# Selecting among crystals that contain tellurium by effective hole mass

There are 12 crystals that contain tellurium to choose from. The aim is an effective hole mass of 0.251 mₑ, within 0.010 mₑ. Candidates are calculated one after the other with PBE in FLEUR MaX-R8.1. Before these calculations, the structures were relaxed with another method. That method was PBEsol. For each candidate, earlier calculations provide the minimum direct gap. The table collects these values.

```
candidate  structure  minimum direct gap (eV)
CaPbTe2         R-3m                     1.48
NaSbTeSe        P3m1                     0.37
Ba3SrTe4       Pm-3m                     1.57
Mg3Te2Se       P-3m1                     1.48
CdPbTe2          R3m                     1.40
MgZnTe2        P-4m2                     1.63
Zn2HgTe3      P6_3mc                     0.34
PbTe       rock salt                     0.72
K2Ag2TeSe       P4mm                     0.63
LuTeF           R-3m                     0.80
NaCdCuTe2      P-4m2                     0.36
BaTe       rock salt                     1.93
```

Within crystals that contain tellurium, crystals with a larger minimum direct gap mostly show a larger effective hole mass. This comes from earlier results. It guides which candidate we try. The search begins with Mg3Te2Se, which gives 0.325 mₑ. This result is too high. A crystal with a smaller minimum direct gap is tried next. That is CdPbTe2, with a minimum direct gap of 1.40 eV. It gives 0.460 mₑ. The result for CdPbTe2 is further from the target than before. This runs against the rule of thumb. Other factors besides the minimum direct gap play a part. The search continues. Since the result is too high, the next candidate has a smaller minimum direct gap. It is NaSbTeSe, whose minimum direct gap is 0.37 eV. The calculation gives 0.089 mₑ. A linear estimate suggests a minimum direct gap of about 0.82 eV. No remaining candidate is closer to this than LuTeF, at 0.80 eV. The calculation gives 0.251 mₑ. This value is close enough to 0.251 mₑ. The search is complete after four runs.